Calculations with MACE-MPA-0 in MACE determine at which thickness of a film with (001) faces the mean nearest-neighbour distance of TiO2 (P2_1/c) reaches 1.8447 Å within 0.0020 Å. Computations were restricted to 4.9, 7.4, 9.9 and 12.3 Å.

A first run at 9.9 Å gives 1.8526 Å. This is too high, and one run does not show which way to go, so a second run is made at 7.4 Å. It gives 1.8461 Å. This meets the target within tolerance, which ends the search.